In this example, the biaxial strain in the (110) plane is sought at which the volume per atom of Cs2SnPbBr6 (P4/mmm) reaches 41.8 Å³, within 0.1 Å³. The question is answered by calculations with PBE in Quantum ESPRESSO. Runs are restricted to a fixed set of settings, namely -2.4, -1.2, 0, +1.2 and +2.4 %.

At 0 %, the first run gives 42.4 Å³. The result obtained so far is too high. This can be corrected by using the fact that stretching a crystal usually gives it more volume. On that basis −1.2 % is chosen, giving 41.8 Å³. The result is close enough to the target, 41.8 Å³, and no further runs are needed. In total, two runs were made.